Which of the 9 crystals that contain gallium reaches a band gap of 1.89 eV, within 0.10 eV, follows from calculations with r2SCAN in the unnamed code, run for one candidate at a time.

The following table gives the volume per atom of each candidate from earlier calculations.

```
candidate  structure  volume per atom (Å³)
Ga3AlN4        P-4m2                 11.13
Na2GaCd     P6_3/mmc                 24.82
GaAl3N4        P-43m                 10.66
Ga4P3N         I-42m                 17.63
GaN         P6_3/mmc                 11.18
GaAlAs2        P-4m2                 22.83
Ga4SbP3         Pmm2                 22.16
Ga2O3           R-3c                  9.64
Ga4PN3         I-42m                 13.29
```

Earlier results for crystals that contain gallium show that those with a larger volume per atom mostly have a smaller band gap. This guides the choice of candidates.

1. The first result, for Ga3AlN4, is 2.71 eV.
2. Since the value lies above the target, the search picks Ga4PN3, whose volume per atom of 13.29 Å³ is larger. It gives 1.12 eV.
3. The last two results, joined by a straight line, point to a volume per atom of about 12.24 Å³. GaN (11.18 Å³) lies nearest and gives 1.88 eV.

This crystal is the one the search looks for, so the search stops here.